### A search through crystals that contain tantalum for a given maximum zone-centre phonon frequency without LO shift

The task is to pick out, among 9 crystals that contain tantalum, one with a maximum zone-centre phonon frequency without LO shift of 801.5 cm⁻¹, within 20.0 cm⁻¹. Each candidate is calculated in turn with r2SCAN in the unnamed code.

Previous calculations supply the starting point here, namely the mean nearest-neighbour distance of each candidate:

| candidate | structure | mean nearest-neighbour distance (Å) |
|---|---|---|
| Ta2CuIr | I4/mmm | 2.7815 |
| TaW2N3 | P-62m | 2.2002 |
| Ta3Nb | P4/mmm | 2.8625 |
| TaNbO5 | Pm | 1.9229 |
| TaWGe | P3m1 | 2.6460 |
| YTaO4 | P2/c | 1.9741 |
| TaNb2WC4 | P4/mmm | 2.2216 |
| TaWN | P3m1 | 2.1451 |
| Ta2WN3 | P-62m | 2.0524 |

For crystals that contain tantalum, previous calculations show that those with a larger mean nearest-neighbour distance usually have a lower maximum zone-centre phonon frequency without LO shift, and the search makes use of this trend. For TaNb2WC4, the first crystal tried, the result is 605.1 cm⁻¹. The result falls short, which calls for a crystal with a smaller mean nearest-neighbour distance. The choice falls on TaNbO5, at 1.9229 Å, and the calculation gives 838.6 cm⁻¹. Drawing a straight line through the two latest results suggests a mean nearest-neighbour distance of roughly 1.9704 Å. The nearest remaining candidate is YTaO4, at 1.9741 Å, which yields 815.4 cm⁻¹. With that, the target of 801.5 cm⁻¹ is met within the tolerance, and the search has found its crystal after three runs.